# Finding a crystal with a given minimum direct gap among films with (100) faces

This example searches among 14 films with (100) faces. The goal is a minimum direct gap of 2.602 eV, within 0.070 eV. Each run calculates one candidate with PBE in VASP 6.6.1. Start with what is known. Earlier calculations give the following mean nearest-neighbour distances for the candidates.

```
candidate         crystal structure                   film  mean nearest-neighbour distance (Å)
Na2Ag2TeO(100)                 Cmm2                  8.2 Å                               2.2363
Cs2PdI2F4(100)                 C2/m                  4.4 Å                               2.3618
Cd3Hg2Te4Se(100)              I-4m2                  4.6 Å                               2.7409
TiGeO4(100)                    Cmmm                  6.5 Å                               1.8437
GeO2(100)                    rutile                  4.5 Å                               1.8369
AlIn2AsP2(100)                 Imm2                  8.3 Å                               2.4493
ZnHg4Te5(100)                 I-4m2                  9.3 Å                               2.7623
BaLaGaO4(100)                  I4mm                  6.0 Å                               2.1014
Mg5Te3Se2(100)                 C2/m                  4.6 Å                               2.7247
Al2GaAs2P(100)                I-4m2                  6.0 Å                               2.4202
MgHg2Te2Se(100)               I-4m2                  6.9 Å                               2.7392
YZnAsO(100)                  P4/nmm                  5.9 Å                               2.3127
SnO2(100)                         –  7 Å, O at the surface                               2.0501
Mg4ZnS5(100)                   C2/m                  5.3 Å                               2.2986
```

What do earlier results tell us? For films with (100) faces, the minimum direct gap is mostly smaller when the mean nearest-neighbour distance is larger. We pick candidates with this in mind.

1. Start with TiGeO4(100). Its minimum direct gap is 2.429 eV.
2. This is too low. So we pick a crystal with a smaller mean nearest-neighbour distance: GeO2(100), with 1.8369 Å. It gives 2.597 eV.

This is the crystal sought. We found it after two runs.